The question is at which share of Ge replaced by Si the mean nearest-neighbour distance of ZrGe3O8 (P2/m) reaches 1.780 Å, within 0.005 Å. Calculations with rigid-ion Morse in LAMMPS answer it. Calculations can be performed at 0, 33.3, 66.7 and 100 % and at no other setting.

At 0 %, the first run gives 1.889 Å. Step one took the extreme setting. The value came out too high. This leaves settings on a single side. 33.3 % is chosen next. The result is 1.852 Å.

A straight line through the last two runs reaches the target at about 98 %. The nearest available setting is 100 %. It gives 1.780 Å. This value is within the tolerance around the target of 1.780 Å. The search is complete after three runs.

The table below lists all runs described above, in the order in which they were made.

<table>
<tr><th>share replaced (%)</th><th>mean nearest-neighbour distance (Å)</th></tr>
<tr><td>0</td><td>1.889</td></tr>
<tr><td>33.3</td><td>1.852</td></tr>
<tr><td>100</td><td>1.780</td></tr>
</table>